The aim is to find which of 11 crystals of two elements has a Debye temperature of 328.82 K, within 40.00 K. The Debye temperature is calculated for one candidate at a time with SCAN in GPAW.

The table lists the volume per atom of each candidate, taken from earlier calculations.

```
candidate          volume per atom (Å³)
LiCl (rock salt)                   16.7
LiI (rock salt)                    27.3
PbS (rock salt)                    26.4
LiF (rock salt)                     8.1
InP (wurtzite)                     25.5
GaP (wurtzite)                     20.5
LiBr (rock salt)                   20.6
SnS (rock salt)                    24.4
SiC (zinc blende)                  10.4
LiH (rock salt)                     8.1
SnC (zinc blende)                  16.0
```

The candidates are crystals of two elements. For such crystals of two elements, earlier results link a larger volume per atom with a lower Debye temperature in most cases. The choice relies on this link.

1. Starting with LiH, the result is 1178.96 K.
2. The value exceeds the target, so the search moves to a larger volume per atom. SnS, at 24.4 Å³, gives 293.20 K.

The result matches the target of 328.82 K within the tolerance, so this crystal is the one sought.